## Adjusting biaxial strain in the (010) plane to reach a given mean nearest-neighbour distance in NiPdGe2 (Pmn2_1)

At which biaxial strain in the (010) plane does NiPdGe2 (Pmn2_1) have a mean nearest-neighbour distance of 2.431 Å, within 0.001 Å? This is determined with PBE calculations in VASP. Permitted settings for the runs are -2.4, -1.6, -0.8 and 0 %. Intermediate values are not available.

A first calculation at 0 % yields 2.440 Å.

Stretching a crystal usually moves its atoms apart. As the value is too high, -1.6 % is the next setting to try. It gives 2.431 Å. This is close enough to 2.431 Å. The search is complete.